At what biaxial strain in the (0001) plane does the volume per atom of SiGe4Sn3 (P3m1) come to 26.978 Å³, within a tolerance of 0.030 Å³? Calculations with GFN1-xTB in tblite are used to find out. For this question the available runs cover 0, +0.5, +1 and +1.5 % only.

The search begins at +0.5 %, where the result is 27.160 Å³. The value so far is too high, and since stretching a crystal usually gives it more volume, the next setting to try is 0 %, which gives 26.988 Å³. With this the result falls inside the tolerance, so no further runs are needed.